**Mean nearest-neighbour distance of SbAsTe2S (single layer) as a function of biaxial strain in its plane**

I ran PBE in Quantum ESPRESSO to find the biaxial strain in its plane at which SbAsTe2S (single layer) reaches a mean nearest-neighbour distance of 2.843 Å. The tolerance was 0.002 Å. The settings available to me are -2, -1, 0, +1 and +2 %, and nothing in between.

I started at 0 %. That gives 2.864 Å.
The current value is too high. The relevant fact here is that stretching a crystal usually moves its atoms apart. Following it, the next setting is -1 %. That run gives 2.854 Å.
The linear estimate from the last two runs is about -2.1 %. I used -2 %, the closest setting, and got 2.844 Å.
This is close enough to 2.843 Å. The search ends after three runs.